Lattice parameter c of GaBiTeSe2 (P3m1) versus pressure: search for a target value

Target: a lattice parameter c of 27.15 Å for GaBiTeSe2 (P3m1), within 0.02 Å. The pressure is varied, and each run is calculated with LDA in CP2K 2026.2. Calculations are available only at 0, 0.5, 1 and 1.5 GPa.

At 0 GPa, the first run yields 27.61 Å. The value so far is too high. Since pressure usually shortens the lattice parameters, the next setting is 1 GPa, which gives 27.29 Å. A linear estimate from the last two runs gives about 1.44 GPa. The closest setting available is 1.5 GPa, which yields 27.16 Å. The result meets the target of 27.15 Å within tolerance, so the search stops here, after three runs.

All runs so far, in chronological order:

```
pressure (GPa)  c (Å)
0               27.61
1               27.29
1.5             27.16
```